**A target minimum direct gap among crystals that contain antimony**

Among 13 crystals that contain antimony, one with a minimum direct gap of 1.430 eV is sought, within 0.060 eV. The minimum direct gap comes from PBE runs in CP2K, one candidate after the other. Each candidate's formation energy is already known from earlier calculations, as listed below.

```
candidate           formation energy (eV/atom)
TlSbO3 (R-3)                            −1.010
K6SbPTe8 (Amm2)                         −0.646
Al4SbAsP2 (Pmm2)                        −0.460
Al3Sb2P (I-4m2)                         −0.285
Zr2Co2BiSb (R3m)                        −0.524
TaV2SbO10 (P4)                          −2.082
CuSbS2 (C2/c)                           −0.207
Al2InSbAs2 (I-4m2)                      −0.277
Al4BiSbP2 (Pmm2)                        −0.274
Zr2Rh2BiSb (R3m)                        −0.762
NaMgSb (P4/nmm)                         −0.501
Sr2NbSbO6 (Pmm2)                        −2.322
YGaSb2 (P3m1)                           −0.304
```

Earlier results for crystals that contain antimony show that those with a higher formation energy mostly have a smaller minimum direct gap. This guides the choice of candidate.

Starting with Al2InSbAs2 gives 0.481 eV.

The last result is too low. A lower formation energy points to TlSbO3 (−1.010 eV/atom), which gives 2.400 eV.

A straight line through the last two results puts the target at a formation energy of about −0.639 eV/atom. K6SbPTe8 comes nearest among those left, at −0.646 eV/atom, and gives 0.173 eV.

The last two results, joined by a straight line, reach the target at a formation energy of about −0.851 eV/atom. Of those left, Zr2Rh2BiSb (−0.762 eV/atom) is closest. It gives 1.459 eV.

This is the crystal that was looked for, so the search ends.